This entry searches 11 crystals that contain magnesium for one with a bulk modulus of 38.0 GPa, within 4.0 GPa. Candidates are calculated one by one with PBE in the unnamed code.

Mean nearest-neighbour distance for each candidate, from earlier calculations:

| candidate | structure | mean nearest-neighbour distance (Å) |
|---|---|---|
| Mg2ZnCdO4 | Amm2 | 2.0051 |
| Mg3ZnIn2 | P-62m | 3.0198 |
| Mg2ZnAg | Heusler | 2.8747 |
| MgO | rock salt | 2.1269 |
| CaMgTi2P4 | P4/mmm | 2.6095 |
| Mg3ZnO4 | P2/m | 2.1259 |
| MgZn3O4 | P-43m | 1.9911 |
| MgAuSn | half-Heusler | 2.8202 |
| MgTiTlAg | F-43m | 2.9456 |
| Mg5ZnSe6 | R3 | 2.5471 |
| Mg6BiSbAs2 | Fmm2 | 2.7584 |

For crystals that contain magnesium, earlier results indicate that the bulk modulus is mostly lower where the mean nearest-neighbour distance is larger. The search uses this to decide which candidate to try.

MgO is calculated first. It gives 149.1 GPa.

Too high, so the search moves to a larger mean nearest-neighbour distance. Mg3ZnIn2 has 3.0198 Å and gives 40.4 GPa.

This crystal meets the target. Done.